Using PBEsol in VASP, the share of Ga replaced by In was adjusted from run to run to bring the density of AlGa3S6 (R3) to 4.52 g/cm³, within 0.03 g/cm³. The available settings are limited to 0, 33.3, 66.7 and 100 %.

The search begins at 0 %, which yields 4.02 g/cm³. An undershoot at the very first run, which used the outermost setting, leaves a single direction open. Moving one step in that direction, to 33.3 %, gives 4.22 g/cm³. The direction was correct but the step too short. A run at 66.7 % returns 4.40 g/cm³. Drawing a straight line through the last two results puts the target near 89 %. At 100 %, the nearest setting available, the value is 4.54 g/cm³. This is within the tolerance of the target, so the search ends here.

The table below lists every run described above, in the order in which they were carried out.

```json
[
  {"share replaced (%)": 0, "density (g/cm³)": 4.02},
  {"share replaced (%)": 33.3, "density (g/cm³)": 4.22},
  {"share replaced (%)": 66.7, "density (g/cm³)": 4.40},
  {"share replaced (%)": 100, "density (g/cm³)": 4.54}
]
```